This section looks at the density of GaS (P6_3/mmc). We look for the biaxial strain in the (0001) plane where it equals 3.90 g/cm³, within 0.01 g/cm³. All runs use MACE-MPA-0+D3(BJ) in MACE 0.3.16. Only the following settings are possible for the runs: -1, 0, +1 and +2 %.

The first result, at 0 %, is 3.83 g/cm³. The value so far is too low. We know that stretching a crystal usually lowers its density. So the next run used -1 %. It gave 3.90 g/cm³. This is within the tolerance, and the search is finished.